For WMoSeS3 (P3m1), we vary the biaxial strain in the (0001) plane until the in-plane stress matches 2.158 GPa within 0.400 GPa. All runs use GFN1-xTB in tblite. The available settings are limited to -2, -1, +1 and +2 %.

We start at -2 % and obtain -4.393 GPa.
We know that more stretching needs more tensile stress. As the present value is too low, the search continues with +1 % and obtains 1.973 GPa.
This lies within the tolerance of the target, and the search ends here.